The aim is to identify, among 8 crystals that contain tantalum, one whose maximum zone-centre phonon frequency without LO shift equals 651.1 cm⁻¹ within 10.0 cm⁻¹. Each candidate is calculated separately in UPET 0.3.1 using PET-OMat-S. Previous calculations give the following values of the volume per atom for the candidates.

```
candidate         volume per atom (Å³)
TaNbC2 (Cm)                       11.3
TaNb2CN2 (P3m1)                   11.3
TaCoIrRu (Pmmm)                   14.0
Ta4VN5 (P-6m2)                    10.5
Ti2TaIrO8 (Pmmm)                  11.2
TaNbW2Si8 (Cmm2)                  14.2
TiTaSi (P3_212)                   16.0
Ta3Al3Ru2 (Pmm2)                  15.8
```

For crystals that contain tantalum, previous results show a tendency for the maximum zone-centre phonon frequency without LO shift to be lower where the volume per atom is larger. This is used to guide the search. Calculated first, TaCoIrRu gives a maximum zone-centre phonon frequency without LO shift of 204.2 cm⁻¹. With the value too low, Ti2TaIrO8 is chosen next for its smaller volume per atom of 11.2 Å³. The calculation returns 754.0 cm⁻¹. With the value too high, TaNbC2 is chosen next for its larger volume per atom of 11.3 Å³. The calculation returns 649.5 cm⁻¹. With this result inside the tolerance, the crystal sought has been found after three runs.